Finding the strain along [001] under uniaxial stress that gives IrO2 (rutile) a target uniaxial stress

This search asks at which strain along [001] under uniaxial stress the uniaxial stress of IrO2 (rutile) reaches -7.1 GPa, within 2.0 GPa. PBEsol calculations in VASP answer it. Runs exist only at the following settings: -3, -1.5, +1.5 and +3 %.

The first run, at +1.5 %, gives 7.8 GPa.
Because the value is too high and more stretching needs more tensile stress, the search chooses -1.5 % next. That run returns -7.4 GPa.
This value falls within the tolerance of the target, so the search ends here after two runs.